Target density of Fe2Co2Ni (R3m) and the corresponding biaxial strain in the (0001) plane

The question is at which biaxial strain in the (0001) plane the density of Fe2Co2Ni (R3m) comes to 8.58 g/cm³, within 0.03 g/cm³. It was answered by calculations with MEAM using LAMMPS 22 Jul 2025. No settings other than -4.5, -3, -1.5 and 0 % can be used in the calculations.

The search was begun at 0 %, where 8.44 g/cm³ was obtained. Because stretching a crystal usually lowers its density, a value that is too low indicates on which side the next setting should lie. Accordingly, -3 % was tried, with a result of 8.76 g/cm³. By a linear estimate, the target is reached at about -1.3 %. The run at the nearest setting, -1.5 %, yielded 8.60 g/cm³. As this falls within the tolerance, no further settings were examined.